The aim was to find which of 11 crystals of space group Pmmm had a density of 4.62 g/cm³, within 0.30 g/cm³. The density was calculated for one candidate at a time with PBE in VASP.

Each candidate's mean atomic mass was available in advance and is tabulated here.

| candidate | mean atomic mass (u) |
|---|---|
| NbWMo6 | 107 |
| MnCoNi2 | 58 |
| Ti4Al3Ga | 43 |
| Fe3Mo3Ge2 | 75 |
| Zr2Pb2N3F3 | 70 |
| KNaNbBiO6 | 46 |
| Ge3SnO8 | 39 |
| ScVB4 | 23 |
| MnPdPtRu | 114 |
| CoNiPdRu | 81 |
| Mn2Fe4CoNi | 56 |

Earlier data on crystals of space group Pmmm linked a higher mean atomic mass with a higher density in most cases. This relation, limited to crystals of space group Pmmm, directed the search.

First, CoNiPdRu was calculated. Its density came out as 10.40 g/cm³.

The result lay above the target. The next candidate, Ge3SnO8, had a lower mean atomic mass (39 u) and gave 6.12 g/cm³.

The last two results, joined by a straight line, pointed to a mean atomic mass of about 24 u. Among the remaining crystals, ScVB4 was closest at 23 u, giving 4.37 g/cm³.

It matched 4.62 g/cm³ within the tolerance, which identified it as the crystal looked for. The search took three runs.